We determine the biaxial strain in the (010) plane at which the band gap of W3MoSe8 (Pmm2) reaches 0.787 eV to within 0.004 eV, using PBE+D3(BJ) calculations performed with VASP. Runs could be performed exclusively at -2, -1, 0, +1 and +2 %, and no intermediate settings were considered.

A first calculation is made at 0 %, giving 0.806 eV. Because the value is too high and one run alone does not reveal which way to proceed, a second calculation at -2 % is carried out. It returns 0.856 eV. A linear estimate based on the last two runs places the target near +0.8 %. The closest available setting is +1 %, which yields 0.785 eV. This falls within the tolerance, and the search is accordingly concluded.

A summary of all runs, arranged in the order in which they were made, is provided below.

\begin{tabular}{lr}
\hline
strain (\%) & band gap (eV) \\
\hline
0 & 0.806 \\
-2 & 0.856 \\
1 & 0.785 \\
\hline
\end{tabular}